**Adjustment of pressure to reach a chosen volume per atom for Ti (hcp)**

This section determines the pressure at which the volume per atom of Ti (hcp) reaches 17.15 Å³, within 0.03 Å³. The answer is obtained from MEAM calculations in LAMMPS. The available runs are restricted to the settings 0, 1.5, 3 and 4.5 GPa.

The search starts at 0 GPa, where the result is 17.35 Å³.

As the current value is too high and pressure lowers the volume per atom, the search moves to 1.5 GPa. The result there is 17.13 Å³.

The result agrees with the target of 17.15 Å³ within the tolerance, so no further run is needed.